At which share of Mg replaced by Cd does the mean nearest-neighbour distance of MgO (rock salt) reach 2.138 Å, within 0.010 Å? This is determined by calculations with PBE in SIESTA. No settings other than 0, 25, 50, 75 and 100 % were considered in the calculations.

The first run, at 100 %, gives 2.388 Å.

A value that was too high was obtained in the first run, which used one of the two extreme settings. The remaining candidates all lay on one side, and 75 % was taken next. The result was 2.346 Å.

The direction of the last step was correct, but the step was too small. A run at 50 %, further in the same direction, gives 2.294 Å.

The last step went the right way but not far enough, so 0 %, further on, is taken next. It gives 2.141 Å.

The deviation from the target is within the tolerance. The search was therefore closed.